Which of these 11 crystals of the CsCl type that contain magnesium has an elastic constant C44 of 42.9 GPa, within 1.0 GPa? We'll check them one by one, using MACE-MPA-0 in MACE.

First, the mean nearest-neighbour distance of each candidate. These come from earlier calculations.

```
candidate  mean nearest-neighbour distance (Å)
LiMg                                     2.977
MgSc                                     3.112
YMg                                      3.297
MgRh                                     2.714
LuMg                                     3.233
GdMg                                     3.310
MgAu                                     2.859
LaMg                                     3.433
MgPd                                     2.753
MgAg                                     2.886
MgTi                                     2.923
```

For crystals of the CsCl type that contain magnesium, a larger mean nearest-neighbour distance mostly goes with a lower elastic constant C44. That is what earlier results show. So it guides our choice.

1. The first run is MgAu, and it gives 46.1 GPa.
2. That's above the target. We go for a larger mean nearest-neighbour distance: MgTi, with 2.923 Å. Result: 66.2 GPa.
3. With MgTi we drifted away from the target. So there's more to it than the mean nearest-neighbour distance. Let's continue. With the value too high, GdMg follows, having a larger mean nearest-neighbour distance of 3.310 Å. It gives 41.0 GPa.
4. Linear estimate: a mean nearest-neighbour distance of about 3.281 Å. Closest remaining: YMg, at 3.297 Å. Value: 42.8 GPa.

Good. This is the crystal we wanted.